For Te (P3_221), the strain normal to the plane is to reach -0.536 %, within 0.100 %. The biaxial strain in the (10-10) plane needed for this is found with PBE+D3(BJ) calculations in VASP. The calculations cover only the settings -1, -0.5, +0.5 and +1 %.

The first setting is -0.5 %. It gives 0.600 %.

The result so far is too high. Since a crystal that is stretched in a plane usually gets thinner across it, the next setting is +1 %. It gives -1.144 %.

A linear estimate from the last two runs puts the target near +0.48 %. The closest available setting is +0.5 %, which gives -0.587 %.

That is within the tolerance, so no further run is needed.

Every run described so far appears in the table below, in the order in which it was done.

| strain (%) | normal strain (%) |
|---|---|
| -0.5 | 0.600 |
| 1 | -1.144 |
| 0.5 | -0.587 |